Finding the pressure that sets the volume per atom of Nb4VC5 (R-3m)

We look for the pressure that brings the volume per atom of Nb4VC5 (R-3m) to 10.607 Å³. A deviation of 0.010 Å³ is allowed. The method is PET-MAD-S 1.6, in UPET. We can run the calculation at 0, 2, 4 and 6 GPa only.

The calculation at 0 GPa comes first. It gives 10.879 Å³. The result is too high. Recall that pressure lowers the volume per atom. We therefore try 2 GPa and get 10.785 Å³.

A straight line through the last two runs reaches the target at about 5.8 GPa. The nearest available setting is 6 GPa. It gives 10.604 Å³. The result is close enough to 10.607 Å³. The search ends after three runs.